PBEsol calculations with Quantum ESPRESSO locate the strain along [010] under uniaxial stress giving Ti3VO8 (C2/m) a mean nearest-neighbour distance of 1.927 Å (tolerance 0.001 Å). The accessible settings are restricted to -1.5, 0, +1.5 and +3 %.

We begin at +3 % and obtain 1.932 Å. With the value too high, the next step follows from physics: stretching a crystal usually moves its atoms apart. Hence 0 %, giving 1.919 Å. From a straight line through the last two points, the target lies near +1.8 %. The run at +1.5 %, closest to it, yields 1.926 Å. This meets the target of 1.927 Å within tolerance, ending the search after three runs.

All runs described above are listed below in the order performed.

```
strain (%),mean nearest-neighbour distance (Å)
3,1.932
0,1.919
1.5,1.926
```